## Search over pressure for a given minimum optical phonon frequency of ZrHfS4 (P-3m1)

The question addressed here is at which pressure the minimum optical phonon frequency of ZrHfS4 (P-3m1) comes to 32.18 cm⁻¹, allowing a deviation of 0.80 cm⁻¹. Calculations with PBE+D3(BJ), run in VASP, are used to answer it. Runs can be carried out at 0, 1, 2 and 4 GPa and at no other settings.

Starting at 2 GPa, the value obtained is 37.38 cm⁻¹. Being too high, this first value calls for a second run to find the direction. At 4 GPa the result is 42.36 cm⁻¹. Drawing a straight line through the two most recent results puts the target at about -0.1 GPa. The closest setting that can be used is 0 GPa, which gives 29.57 cm⁻¹. A straight line through the last two runs reaches the target at about 0.8 GPa. The nearest available setting is 1 GPa, and the run there gives 33.67 cm⁻¹. No setting met the tolerance. 0 GPa and 1 GPa are neighbouring settings whose results lie on either side of the target of 32.18 cm⁻¹, but neither comes close enough. The closer of the two is 1 GPa, with 33.67 cm⁻¹, and a straight line between the two results reaches the target at about 0.6 GPa.